I look for the thickness of a hydrogen-capped film with (110) faces at which the band gap of SnC (zinc blende) comes to 2.446 eV, within 0.060 eV, using r2SCAN in VASP. My calculations cover 3.6, 5.3, 7.1 and 8.9 Å and nothing else.

At 3.6 Å, the first result is 3.275 eV. At the extreme setting used first, the computed value is too high. The remaining settings lie on a single side, and 5.3 Å is taken next. It gives 2.580 eV. The direction was right, the step too small. At 7.1 Å, further on, I get 2.412 eV. That is close enough to 2.446 eV: 7.1 Å gives 2.412 eV. I needed three runs.